### Which pressure gives Cd2TeS (R3m) the mean nearest-neighbour distance we want?

Using optB88-vdW in VASP, we search for the pressure at which the mean nearest-neighbour distance of Cd2TeS (R3m) equals 2.6400 Å within 0.0010 Å. Keep in mind that runs exist for 0, 0.5, 1 and 1.5 GPa only.

Starting at 0.5 GPa, we obtain 2.6523 Å. The current value is too high. We know that pressure usually brings the atoms closer together. That points to 1.5 GPa as the next setting, and it gives 2.6372 Å. The target lies between the results at 0.5 GPa and 1.5 GPa, so the next run is at 1 GPa, between the two. It gives 2.6447 Å. The target of 2.6400 Å sits between the results for 1 GPa and 1.5 GPa, but no setting lies between these two, and neither result is within the tolerance. The closest is 1.5 GPa, with 2.6372 Å. A straight line through both results hits the target at about 1.31 GPa.